Finding the biaxial strain in the (010) plane that gives VNi2 (Immm) a target density

Calculations with PBEsol in VASP 6.6.1 are used to find the biaxial strain in the (010) plane at which VNi2 (Immm) has a density of 8.40 g/cm³, within 0.01 g/cm³. The set of permitted settings is limited to -1.5, -0.75, 0, +0.75 and +1.5 %.

A first calculation at 0 % gives 8.48 g/cm³. It is known that stretching a crystal usually lowers its density. As the value so far is too high, +1.5 % is the appropriate next setting. It yields 8.40 g/cm³. With 8.40 g/cm³ at +1.5 %, the target of 8.40 g/cm³ is met after two runs.